Problem: find a crystal among 9 crystals of three elements with a longitudinal speed of sound of 3.30 km/s, within 0.10 km/s. Method: calculate the longitudinal speed of sound with PBEsol in VASP 6.6.1, candidate by candidate.

The table below lists the mean nearest-neighbour distance of every candidate, taken from earlier calculations.

| candidate | structure | mean nearest-neighbour distance (Å) |
|---|---|---|
| MgAgBi | half-Heusler | 2.87 |
| In3Ni2Au | Cmmm | 2.65 |
| HfPN3 | Amm2 | 1.73 |
| ZnCd3O4 | Pm-3m | 2.31 |
| NaS3N | R-3c | 1.91 |
| Sr3PbF8 | Pm-3m | 2.50 |
| MgFe3O4 | Pm-3m | 2.12 |
| AlIn4N5 | C2/m | 2.21 |
| Mg2Sc6O | Fm-3m | 2.43 |

In crystals of three elements, as earlier results show, the longitudinal speed of sound is mostly lower where the mean nearest-neighbour distance is larger. This points to which candidate to take.

We begin with AlIn4N5. Its longitudinal speed of sound comes out as 6.60 km/s.

Too high. A larger mean nearest-neighbour distance should help, so the next candidate is MgAgBi, with a mean nearest-neighbour distance of 2.87 Å. It gives 3.28 km/s.

No further crystals need to be checked, since this one is within the tolerance of the target.